Among 10 crystals of space group Imm2, we search for one with a minimum direct gap of 2.4 eV, within 0.1 eV, calculating each candidate in turn with optB86b-vdW in VASP. We take the structures as relaxed with r2SCAN and do not relax them again.

Below, each candidate appears with its known mean atomic mass.

| candidate | mean atomic mass (u) |
|---|---|
| Cd3SeS2 | 80.1 |
| K4HfCS6 | 44.9 |
| Mg2Zn2CdTe5 | 93.0 |
| Ga2In3P5 | 63.9 |
| Na3PN2O6 | 18.7 |
| Sn2SeS3 | 68.8 |
| Si3Ge3N8 | 29.6 |
| AlGa2SbAs2 | 73.0 |
| B3Sb2As | 58.5 |
| AlIn2As2P | 72.9 |

In earlier results for crystals of space group Imm2, candidates whose mean atomic mass is higher mostly have a minimum direct gap that is smaller. This guides which one the search tries. The first candidate is Sn2SeS3, and its minimum direct gap comes out at 0.7 eV. Since the value lies below the target, we choose Si3Ge3N8 for its lower mean atomic mass, 29.6 u. Its result is 2.2 eV. A linear estimate from the last two results points to a mean atomic mass near 24.4 u. The closest candidate left is Na3PN2O6, at 18.7 u, which yields 2.4 eV. This crystal fits the target, and the search finishes after three runs.